The search covers 11 crystals of space group R-3m and looks for a basal-plane thermal expansion coefficient at 300 K of 5.7 ×10⁻⁶/K within 0.3 ×10⁻⁶/K. Each candidate is calculated in turn with PBEsol in VASP.

The table lists the shear modulus for each candidate, taken from earlier calculations.

```
candidate  shear modulus (GPa)
Zr2CN                    181.4
NiRu                     143.2
NaInO2                    58.3
MgGeN2                   152.9
CoCuO2                    70.7
Al2SbP                    26.4
LiHF2                     19.5
KLaO2                     38.1
Sr2NCl                    32.1
KYS2                      30.0
SrCN2                     15.0
```

Earlier results for crystals of space group R-3m indicate that those with a higher shear modulus mostly have a smaller basal-plane thermal expansion coefficient at 300 K, and the search uses this.

The search starts with Al2SbP, whose basal-plane thermal expansion coefficient at 300 K comes out as 11.9 ×10⁻⁶/K.

Next, with a higher shear modulus: NaInO2 (58.3 GPa), giving 10.3 ×10⁻⁶/K.

A straight line through the last two results puts the target at a shear modulus of about 150.0 GPa. Of the remaining candidates, MgGeN2 comes nearest (152.9 GPa) and gives 8.9 ×10⁻⁶/K.

Too high. A candidate with a higher shear modulus is next, Zr2CN (181.4 GPa), which gives 5.8 ×10⁻⁶/K.

With this crystal the target 5.7 ×10⁻⁶/K is met, and the search ends after four runs.